We are looking for a crystal among 12 films with (110) faces whose ionisation energy is 9.2 eV to within 0.2 eV. The ionisation energy is calculated for one candidate after another, using HSE06@PBE in GPAW 26.7.0. Keep in mind that a different method, PBEsol, was used to relax the crystal structures before these calculations were done. Earlier calculations already give the band gap of each candidate, as listed in the following table.

\begin{tabular}{lrrr}
\hline
candidate & crystal structure & film & band gap (eV) \\
\hline
GaN(110) & zinc blende & 4.8 Å & 2.426 \\
SrSe(110) & rock salt & 6.6 Å & 2.013 \\
MgTa2O6(110) & Pmn2\_1 & 8.9 Å & 4.939 \\
CdS(110) & zinc blende & 14.4 Å & 2.350 \\
BaO(110) & rock salt & 11.7 Å & 2.833 \\
InP(110) & zinc blende & 12.5 Å & 1.780 \\
SiCO4(110) & C222\_1 & 4.4 Å & 8.415 \\
K2HgO2(110) & I4/mmm & 8.3 Å & 3.798 \\
Ba2YNbO6(110) & Fm-3m & 11.9 Å & 3.960 \\
TaBO4(110) & I4\_1/amd & 8.8 Å & 5.328 \\
PbS(110) & rock salt & 4.2 Å & 2.434 \\
GaAgTe2(110) & I-42d & 4.4 Å & 2.558 \\
\hline
\end{tabular}

Our choice was guided by earlier results for films with (110) faces, which show that those with a larger band gap mostly also have a higher ionisation energy.

Our first choice is Ba2YNbO6(110), with a calculated ionisation energy of 6.4 eV. The result is below the target. Following the rule of thumb, we turn to a larger band gap and try TaBO4(110) (5.328 eV), which gives 9.2 eV. So this is the crystal that was sought, and the search ends at this point.